Screening crystals of space group I-4m2 that contain selenium for a specified minimum direct gap

The aim is to find, among 10 crystals of space group I-4m2 that contain selenium, one with a minimum direct gap of 0.6 eV, within 0.1 eV. Candidates are calculated one by one with PBEsol in VASP 6.6.1. The mean atomic mass of each candidate is already known and is listed below.

\begin{tabular}{lr}
\hline
candidate & mean atomic mass (u) \\
\hline
Mg5Te3Se2 & 66 \\
Be4CdSe3S2 & 45 \\
MgScSe2I & 71 \\
Be4CdSe5 & 54 \\
Cd3Se2S & 88 \\
Zn3TeSe2 & 80 \\
ZnCd2Se3 & 88 \\
Zn3Se2S & 64 \\
Mg3Se2S & 44 \\
Cd7Se2S5 & 79 \\
\hline
\end{tabular}

Earlier results for crystals of space group I-4m2 that contain selenium show that those with a higher mean atomic mass mostly have a smaller minimum direct gap. This guides the choice.

The first candidate is Mg5Te3Se2, with a calculated minimum direct gap of 2.0 eV.

The result exceeds the target. Next is a crystal with a higher mean atomic mass, Cd3Se2S (88 u), which gives 0.6 eV.

This is the crystal sought, and the search ends.